# Search among crystals that contain bismuth for a target minimum direct gap

The aim is to find, among 14 crystals that contain bismuth, one with a minimum direct gap of 3.067 eV, within 0.100 eV. Candidates are calculated one by one with PBEsol+D3(BJ) in GPAW. The structures used here come from an earlier relaxation with PBEsol.

For all candidates, the mean atomic mass is known beforehand:

| candidate | structure | mean atomic mass (u) |
|---|---|---|
| AlBiO4 | P3_221 | 50.0 |
| AgBiS2 | R-3m | 95.2 |
| AlHgBiTe4 | I-4 | 135.3 |
| CaMg2BiAs | P3m1 | 74.5 |
| AlBiO4 | I-4 | 50.0 |
| Ag3BiO3 | R3c | 82.9 |
| BiSbTe2Se2 | Cm | 124.0 |
| Cs3Bi2Cl9 | P321 | 81.1 |
| KBiF6 | P4_2/mcm | 45.3 |
| NaLaMg4Bi4 | P2/m | 109.5 |
| KBiS2 | R-3m | 78.0 |
| RbBiS2 | R-3m | 89.6 |
| AlBiO3 | R3m | 56.8 |
| Ba4Bi2O | I4/mmm | 140.5 |

For crystals that contain bismuth, previous results link a higher mean atomic mass to a smaller minimum direct gap in most cases, which informs the next choice. Starting with Ag3BiO3 gives a minimum direct gap of 1.641 eV. To bring the value up, KBiF6 is taken next, with a lower mean atomic mass of 45.3 u. It gives 3.100 eV. This is the crystal sought, and the search ends.